I wanted to find, among 11 crystals with the hcp structure, one with a Young's modulus of 128.6 GPa give or take 20.0 GPa. Each candidate was calculated in turn with PBEsol in Quantum ESPRESSO 7.5. The table below lists the volume per atom of every candidate, as known from earlier calculations.

```
candidate  volume per atom (Å³)
Zr                        22.46
Ti                        16.72
Sc                        23.60
Co                        10.39
Rb                        86.72
Sr                        52.43
Fe                         9.80
Ir                        14.11
Ni                        10.41
Tc                        13.99
Ag                        16.65
```

For crystals with the hcp structure, earlier results show that those with a larger volume per atom mostly have a lower Young's modulus, so I used that to guide the choice.

The first run, on Sr, gives 16.8 GPa. That is too low. The next candidate has a smaller volume per atom. It is Sc, at 23.60 Å³, and it gives 86.4 GPa. To bring the value up, Ti is chosen for its smaller volume per atom (16.72 Å³). Result: 120.5 GPa. So this is the crystal I was looking for.